Out of 12 crystals that contain aluminium, which one comes to a minimum direct gap of 2.956 eV, within 0.100 eV? We check the candidates one after another with LDA in Quantum ESPRESSO. Before these calculations, the structures had been relaxed with r2SCAN. Here is the known mean atomic mass for each candidate:

| candidate | structure | mean atomic mass (u) |
|---|---|---|
| TaAlO4 | P2/c | 45.32 |
| TaNbAl2O8 | Cm | 37.98 |
| Al5GaSb6 | P-4m2 | 77.93 |
| AlIn2BN4 | Pm | 40.43 |
| ScNb2AlO8 | C222 | 32.15 |
| LaTiAlPbO6 | P4_2/mmc | 51.70 |
| Al5B2As7 | R3m | 48.64 |
| AlGaIn2N4 | Pm | 47.80 |
| Al4As3P | R3m | 45.46 |
| AlGa2BN4 | Pm | 29.16 |
| Al3GaB2N6 | P3m1 | 21.36 |
| AlIn3N4 | Pm | 53.43 |

Earlier results for crystals that contain aluminium offer a useful guide: those with a higher mean atomic mass mostly have a smaller minimum direct gap.

First up is Al5GaSb6, and its minimum direct gap is 0.812 eV.

The value lies below the target. A crystal with a lower mean atomic mass should help, so AlIn3N4 (53.43 u) is next, giving 0.350 eV.

So AlIn3N4 went the wrong way. The rule of thumb does not always hold, and the mean atomic mass is only part of the picture. Since the value falls short, we look for a lower mean atomic mass and choose AlGa2BN4, with 29.16 u. Its result is 2.968 eV.

That matches the target of 2.956 eV, so this crystal is the one the search was after.